### Density of Pb2O3 (Cmcm) as a function of strain along [100] under uniaxial stress

The density of Pb2O3 (Cmcm) was to be brought to 10.015 g/cm³, within 0.010 g/cm³, by choice of the strain along [100] under uniaxial stress. The runs used PET-MAD-S 1.6 in UPET 0.3.1. Runs were possible only at the following settings: -2, -1, 0, +1 and +2 %.

The first run, at 0 %, gave 9.985 g/cm³. The next setting, -1 %, was chosen on the side indicated by the fact that stretching a crystal usually lowers its density, as the value so far was too low. It gave 10.039 g/cm³. Neither -1 % nor 0 %, adjacent among the available settings, gave a result within the tolerance, although 10.015 g/cm³ lay between their results. Interpolating linearly between the two suggested about -0.6 %. The better result came from -1 %, with 10.039 g/cm³.